This page records a search for the biaxial strain in the (111) plane at which the density of MgO (rock salt) comes to 3.429 g/cm³, with a tolerance of 0.020 g/cm³. All runs use PBE in Quantum ESPRESSO. The set of possible runs is fixed: 0, +1.5, +3 and +4.5 %.

At 0 %, the first value obtained is 3.473 g/cm³.
As stretching a crystal usually lowers its density, and the result so far is too high, +1.5 % is tried next. It yields 3.388 g/cm³.
Since 0 % and +1.5 % are next to each other among the settings and the target of 3.429 g/cm³ lies between their results, there is nothing further to try. Neither is within the tolerance. The nearer result is 3.388 g/cm³, for +1.5 %, and a straight line between the two reaches the target at about +0.8 %.